Matching a target minimum direct gap within crystals that contain fluorine

Using HSE06@PBE in GPAW 26.7.0, I calculate the minimum direct gap of 14 crystals that contain fluorine one at a time until one reaches 1.4 eV within 0.3 eV. Before these calculations, I relaxed the crystal structures with r2SCAN+D3(BJ).

The mean atomic mass of all candidates is known beforehand. It is given in the following table.

```
candidate            mean atomic mass (u)
K2CdBr2F2 (P4/mmm)                   55.5
Li2MgCdF6 (P4/mmm)                   26.5
SbF5 (P6_3/mmc)                      36.1
SrBiS2F (P4/nmm)                     75.9
MgAu2F12 (P-4m2)                     43.1
MgAg2F12 (P-4m2)                     31.2
K2CdI2F2 (P4/mmm)                    68.9
K2CdCl2F2 (P4/mmm)                   42.8
AlAuF4 (Cmmm)                        50.0
PHF2 (P2_12_12_1)                    17.5
SF6 (Im-3m)                          20.9
AuSbF4 (Cmmm)                        65.8
PF5 (P6_3/mmc)                       21.0
Na4SrTe2F2 (P4/mmm)                  52.5
```

In earlier results for crystals that contain fluorine, the minimum direct gap mostly went down when the mean atomic mass went up. This guides the search.

1. First I calculate SbF5 and get 6.6 eV.
2. Too high, so I move to a higher mean atomic mass and pick K2CdI2F2 (68.9 u). The result is 3.7 eV.
3. The result is above the target. Next is SrBiS2F, with a higher mean atomic mass of 75.9 u, which gives 1.1 eV.

That matches the target of 1.4 eV within the tolerance, and I stop after three runs.